Which of 11 single layers has an ionisation energy of 5.71 eV, give or take 0.10 eV? To answer this, we calculate the ionisation energy of one candidate after another, using r2SCAN in VASP 6.6.1.

Earlier calculations already give the band gap for each candidate, as listed in the following table.

\begin{tabular}{lr}
\hline
candidate & band gap (eV) \\
\hline
Al3TeSeS & 2.13 \\
SnTe & 1.01 \\
Zr2HfS6 & 1.60 \\
BiOF & 4.27 \\
B2AsN & 1.55 \\
BiCl3 & 3.81 \\
BiAs5Te7Se2 & 0.64 \\
InTe & 1.87 \\
YCl3 & 5.65 \\
Hf4TeS7 & 1.09 \\
CrClO & 1.52 \\
\hline
\end{tabular}

Earlier results for single layers show that those with a larger band gap mostly have a higher ionisation energy, and we use this to guide the choice of candidates.

1. Our first choice is BiOF. Its ionisation energy is 7.15 eV.
2. Since we are above the target, the next candidate should have a smaller band gap. We choose Al3TeSeS, whose band gap is 2.13 eV, and get 5.88 eV.
3. A straight line through the last two results puts the target at a band gap of about 1.84 eV. Nearest remaining: InTe (1.87 eV), which gives 5.65 eV.

With this result the search is over, because this crystal is the one being sought.